The task is to find, among 8 films with (110) faces, one whose ionisation energy is 7.08 eV to within 0.10 eV. Each candidate is calculated separately with PBE+D3 in SIESTA 5.4.2. The crystal structures were relaxed beforehand with PBE.

We begin from earlier calculations, which give the following band gap for the candidates.

```
candidate        crystal structure    film  band gap (eV)
Mg2As2O7(110)                 C2/m  15.5 Å           3.14
GaP(110)               zinc blende   7.8 Å           1.29
SiGeO4(110)                 C222_1  10.1 Å           3.80
SiO2(110)                   C222_1   4.4 Å           5.55
GeSnO4(110)                 I4_1md   9.4 Å           1.37
Na2LiGaAs2(110)               Cmce   9.2 Å           0.74
In2Si2O7(110)                 C2/m   5.2 Å           1.80
ZnGeP2(110)                  I-42d   7.8 Å           0.72
```

For films with (110) faces, earlier results show that band gap and ionisation energy mostly rise together: a larger band gap usually means a higher ionisation energy. The choice follows from this. We begin with SiGeO4(110). Its ionisation energy comes out as 8.28 eV. The result is above the target. We therefore turn to a crystal with a smaller band gap, namely In2Si2O7(110) (1.80 eV), and obtain 7.08 eV. No further crystals need to be checked, since this one is within the tolerance of the target.